A worked example: share of Hf replaced by Sc and the density of HfN (rock salt)

For HfN (rock salt), we look for the share of Hf replaced by Sc that gives a density of 11.52 g/cm³ (within 0.50 g/cm³). Calculations with PET-OMAD-S in UPET 0.3.1 will tell us. Runs are possible at 0, 25, 50, 75 and 100 %, and at no other setting.

We start at 100 %. The result is 4.40 g/cm³. The first run sat at the edge of the available settings. Its result was too low, so every remaining candidate lies on one side. We try 75 % and get 6.89 g/cm³.

A linear estimate gives about 29 %. We pick 25 %, the closest available setting. The run gives 11.72 g/cm³. That meets the tolerance. No further runs are needed.

Here is the full list of runs. The order is the order of calculation.

\begin{tabular}{lr}
\hline
share replaced (\%) & density (g/cm³) \\
\hline
100 & 4.40 \\
75 & 6.89 \\
25 & 11.72 \\
\hline
\end{tabular}